Which of 13 silicon vacancies in crystals that contain carbon has a defect formation energy of 1.362 eV, within 0.100 eV? The defect formation energy is calculated for one candidate at a time, with PET-MAD-S 1.6 in UPET 0.3.1. Below, the maximum shift of a host atom of each candidate is given as found in earlier calculations.

```
candidate   crystal structure                                                                defect  max. shift of a host atom (Å)
Si7C                    P-4m2                            Si vacancy (site 2 of 4), cell of 31 atoms                           0.33
SiC                      P3m1                            Si vacancy (site 5 of 5), cell of 39 atoms                           0.25
Si2Ge5C5                   Pm                            Si vacancy (3-fold site), cell of 23 atoms                           1.99
Si6GeSn3C2                 P3                            Si vacancy (site 2 of 2), cell of 35 atoms                           0.49
Si5Ge2C                    Pm                            Si vacancy (site 3 of 5), cell of 31 atoms                           0.63
Si9C                    I-4m2                            Si vacancy (site 5 of 5), cell of 49 atoms                           0.48
Si4PbC5                   R3m                            Si vacancy (site 2 of 4), cell of 29 atoms                           2.20
SnGeSiC                   R3m  Si vacancy, −2% biaxial strain in the (0001) plane, cell of 27 atoms                           0.47
Si15C                    Amm2                           Si vacancy (site 5 of 11), cell of 31 atoms                           0.42
Si4Sn3C3                  R3m                           Si vacancy (next to 3 Si), cell of 29 atoms                           0.70
Si9GeC2                    Cm                            Si vacancy (site 9 of 9), cell of 23 atoms                           0.51
Si5Ge2SnC4                 Cm                            Si vacancy (site 2 of 5), cell of 23 atoms                           1.82
Si2GeC                 P6_3mc                            Si vacancy (3-fold site), cell of 31 atoms                           1.98
```

For silicon vacancies in crystals that contain carbon, earlier results suggest that the maximum shift of a host atom and the defect formation energy tend to move in opposite directions. Candidates with a larger maximum shift of a host atom are therefore expected to have a lower defect formation energy.

First in line is the Si vacancy in Si9GeC2, with a calculated value of 2.425 eV. This is too high, so a crystal with a larger maximum shift of a host atom is tried next: the Si vacancy in Si4Sn3C3, whose maximum shift of a host atom is 0.70 Å. It gives 1.422 eV. This crystal meets the target within the tolerance, which ends the search after two runs.